You wanted to know what pressure brings the density of MnS (NiAs type) to 5.913 g/cm³, give or take 0.040 g/cm³. I ran PBEsol calculations in Quantum ESPRESSO to find out. Bear in mind that the only settings available for runs are 0, 2.5, 5, 7.5 and 10 GPa.

Starting at 0 GPa, I obtained 5.242 g/cm³. Because pressure raises the density, a value that is too low tells you which side of the range to search. I therefore went to 2.5 GPa and got 5.574 g/cm³. A straight line through the last two runs reaches the target at about 5.1 GPa. The nearest available setting is 5 GPa, which gave 5.768 g/cm³. Going by a straight line through the two most recent runs, the target should lie near 6.9 GPa. I used the nearest available setting, 7.5 GPa, which gave 5.905 g/cm³. That falls within the tolerance, so no further runs were needed.

I've listed every run below in the order it was carried out.

```
pressure (GPa),density (g/cm³)
0,5.242
2.5,5.574
5,5.768
7.5,5.905
```